The goal is to find the pressure that brings the density of TiSi2 (Fddd) to 4.262 g/cm³, with a tolerance of 0.008 g/cm³. Each run is a PBEsol calculation in Quantum ESPRESSO 7.5. You can only run the calculation at the following settings: 0, 1.5, 3 and 6 GPa.

We start at 6 GPa and get 4.332 g/cm³.

So far the value is too high. Since pressure raises the density, the next run uses 3 GPa, which gives 4.257 g/cm³.

We are within the tolerance now, so the search stops here after two runs.